# Reaching a set band gap in AuCl (single layer) by varying the biaxial strain in its plane

I looked for the biaxial strain in its plane at which the band gap of AuCl (single layer) hits 3.47 eV (tolerance 0.01 eV), using HSE06 in VASP. The structures were relaxed with PBE beforehand. Runs are only available at -1, -0.5, 0, +0.5 and +1 %.

A first run at -1 % gives 3.40 eV.

0 % comes next, because the first run sat at the limit of the settings and fell short, leaving only one side. It gives 3.45 eV.

Drawing a straight line through the last two results gives about +0.40 %. At +0.5 %, the closest setting, the result is 3.47 eV.

This is within the tolerance, and the search is done.